This experiment determines, with PBEsol in VASP, the biaxial strain in the (11-20) plane at which MoB2 (P6_3/mmc) has a density within 0.030 g/cm³ of 6.862 g/cm³. The available settings are limited to 0, +1.5, +3 and +4.5 %, and each run uses one of these.

An initial run at 0 % returns 6.931 g/cm³. The current result is too high. It is known that stretching a crystal usually lowers its density, so the search moves to +3 %, where the value is 6.630 g/cm³. With the target lying between the results at 0 % and +3 %, a run at +1.5 % follows, returning 6.782 g/cm³. The target of 6.862 g/cm³ falls between the results for 0 % and +1.5 %, which are neighbouring settings, and no available setting lies between them. Both results miss the tolerance. The better of the two is 0 %, with 6.931 g/cm³, and a straight-line estimate puts the target at about +0.7 %.

All calculations performed are summarised in the following table, in chronological order.

```
strain (%)  density (g/cm³)
0                     6.931
3                     6.630
1.5                   6.782
```